Progress on screening films that contain arsenic by electron affinity

Among 12 films that contain arsenic, we are looking for an electron affinity of 4.55 eV, within 0.03 eV, calculating one candidate after another with r2SCAN in the unnamed plane-wave code. The crystal structures were relaxed beforehand with PBE.

Here is the band gap of every candidate, as found in earlier calculations.

| candidate | crystal structure | film | band gap (eV) |
|---|---|---|---|
| GaIn5As6(010) | Cm | 6.5 Å | 0.83 |
| Ga2InAs3(010) | Imm2 | 12.5 Å | 1.00 |
| Ga5InAs3P3(10-10) | P31m | 12.0 Å | 1.53 |
| InAs(110) | zinc blende | 10.9 Å | 0.87 |
| AlGaIn3As3N2(010) | Cm | 3.9 Å | 2.08 |
| Al2Ga3SbAs4(010) | Imm2 | 4.1 Å | 1.42 |
| In5AsN4(100) | Imm2 | 7.3 Å | 0.65 |
| GaInAsN(11-20) | R3m | 5.6 Å | 0.30 |
| GaIn2As2N(100) | Imm2 | 7.8 Å | 0.99 |
| Al2AsP(010) | Cm | 7.9 Å | 1.60 |
| GaIn4As5(100) | Imm2 | 8.6 Å | 1.14 |
| Ga2InSbAs2(11-20) | P3m1 | 8.6 Å | 1.18 |

Previous calculations on films that contain arsenic show a pattern: where the band gap is larger, the electron affinity is mostly smaller. This steers our choice. First up is GaInAsN(11-20), with an electron affinity of 4.59 eV. The value is too high, so we went for In5AsN4(100), which has a larger band gap of 0.65 eV. It gives 4.55 eV. So this is the crystal we were looking for, and the search ends after two runs.